The question addressed here is which of 12 crystals that contain scandium has a band gap of 2.21 eV, within 0.10 eV. The band gap is calculated with AM05 in SIESTA 5.4.2 for one candidate at a time. Earlier calculations have already provided the volume per atom for every candidate, and these values are collected below.

| candidate | structure | volume per atom (Å³) |
|---|---|---|
| Sc2CuAu | P4/mmm | 17.7 |
| Sc2AlN3 | P-3m1 | 10.2 |
| ScGaIn4N6 | P3 | 14.8 |
| Sc2AlGa3N6 | Cm | 12.3 |
| ScInN2 | R-3m | 12.0 |
| ScRu | CsCl type | 15.9 |
| NaSc2CuTe4 | P4/mmm | 25.1 |
| ScAl2N3 | P3m1 | 11.8 |
| YScGaN3 | P3m1 | 11.7 |
| Sc2GaInSe6 | P-3m1 | 25.9 |
| ScAlB2N4 | Pm | 8.8 |
| ScCu | Cmcm | 16.9 |

The choice of candidates is guided by earlier results for crystals that contain scandium, in which the band gap is mostly smaller where the volume per atom is larger.

The first candidate is Sc2AlN3, and its band gap is calculated to be 0.27 eV. The result is too low, so a candidate with a smaller volume per atom is needed, and ScAlB2N4, at 8.8 Å³, gives 2.15 eV. This crystal thus meets the target of 2.21 eV, which concludes the search.